# Screening crystals that contain indium for a given band gap

The aim is to find, among 14 crystals that contain indium, one with a band gap of 0.48 eV, within 0.09 eV. Candidates are calculated one after the other with r2SCAN in GPAW 26.7.0.

The mean atomic mass of every candidate is already known and is listed below.

| candidate | structure | mean atomic mass (u) |
|---|---|---|
| Mn4AlInB4 | Cmmm | 40.5 |
| InP3O9 | Cc | 27.1 |
| AlGaIn4Sb6 | Pm | 107.2 |
| Sc3AlIn2N6 | Cm | 39.6 |
| AlIn2PN2 | I-4m2 | 52.6 |
| GaInAs2 | Pmn2_1 | 83.6 |
| LaIn2 | Imma | 122.8 |
| GaIn2Te2Se | Immm | 105.6 |
| AlInAsP | Pm | 61.9 |
| AlInTlAs3 | Cm | 95.2 |
| In4AsP3 | Pm | 78.4 |
| In6SbAs5 | P3m1 | 98.8 |
| YScInN3 | Pm | 48.5 |
| YSc2In3N6 | C2/m | 50.6 |

For crystals that contain indium, earlier results link a higher mean atomic mass to a smaller band gap in most cases. Candidates are chosen with this in mind.

First, Sc3AlIn2N6 is calculated. Result: 1.80 eV.

Above target, so the next candidate is AlInAsP, with a higher mean atomic mass of 61.9 u. It gives 1.48 eV.

The value is too high. The candidate GaInAs2 has a higher mean atomic mass, 83.6 u, and its result is 0.36 eV.

Linear estimate from the last two results: a mean atomic mass of about 81.3 u. The closest remaining candidate is In4AsP3, at 78.4 u. Result: 0.81 eV.

The search ended without a match. From the results so far and the search rule, the wanted crystal should have a mean atomic mass between 78.4 u and 83.6 u. No untried candidate lies in that range. Closest result: GaInAs2, with 0.36 eV.